This section looks for the share of Ti replaced by Hf at which the volume per atom of Ti3Nb2C2N3 (Imm2) is 11.05 Å³, within 0.08 Å³. All runs use PET-OMat-S in UPET. Calculations can be carried out only at the following settings: 0, 33.3, 66.7 and 100 %.

The first run, at 66.7 %, gives 11.30 Å³. To find the direction, a second run is made at 100 %, because the first value is too high. The result is 11.70 Å³. Drawing a straight line through the last two results points to about 46 %. At 33.3 %, the nearest setting available, the result is 10.88 Å³. None of the available settings gives a result within the tolerance. The target of 11.05 Å³ falls between the results of the neighbouring settings 33.3 % and 66.7 %. 33.3 % is the closer of the two, with 10.88 Å³, and a straight line between both results meets the target at about 47 %.

All runs described above are listed below in the order in which they were made.

| share replaced (%) | volume per atom (Å³) |
|---|---|
| 66.7 | 11.30 |
| 100 | 11.70 |
| 33.3 | 10.88 |